The aim here is to find the biaxial strain in the (001) plane at which NbP (I4_1md) has a density of 6.706 g/cm³ to within 0.010 g/cm³. We address this with PBEsol in Quantum ESPRESSO 7.5. Runs are available at -3, -2, -1 and 0 % and at no other settings.

At 0 %, the starting point, the result is 6.618 g/cm³.

The value so far is too low. Since stretching a crystal usually lowers its density, the next run moved to -1 %, which gave 6.683 g/cm³.

The direction was right, but the step was too small. A run at -2 % gives 6.747 g/cm³.

None of the settings gives a result within the tolerance. The target, 6.706 g/cm³, falls between the results for -2 % and -1 %, which sit next to each other in the list. Of these, -1 % comes closer, with 6.683 g/cm³, while a straight-line estimate between the two gives about -1.4 %.

The runs are gathered below, in the same order in which they were performed.

| strain (%) | density (g/cm³) |
|---|---|
| 0 | 6.618 |
| -1 | 6.683 |
| -2 | 6.747 |